Which of the crystals of space group P-43m has the wanted effective electron mass

The question was which of 10 crystals of space group P-43m reaches an effective electron mass of 0.45 mₑ within 0.02 mₑ, and we answered it by calculating one candidate at a time with PBE in FLEUR MaX-R8.1. Before the calculations, the structures were relaxed with a different method, PBEsol.

The band gap of every candidate is available from earlier calculations and is collected here.

| candidate | band gap (eV) |
|---|---|
| Si3C5 | 1.347 |
| Si5Sn3 | 0.475 |
| ScB3N4 | 2.914 |
| Cd4TeS3 | 0.751 |
| Na7LiO4 | 2.201 |
| Li4SO | 2.763 |
| Li3NbS4 | 2.830 |
| Cd4SeS3 | 0.974 |
| Si3SnC4 | 1.758 |
| Al4Sb3As | 0.805 |

For crystals of space group P-43m, earlier results show a larger effective electron mass mostly where the band gap is larger, so this trend guides the search.

The search began with Na7LiO4, with a result of 0.35 mₑ.

The result is under the target, so the next choice was Li4SO, with its larger band gap of 2.763 eV. It gives 0.44 mₑ.

This is within the tolerance, so the crystal sought has been found after two runs.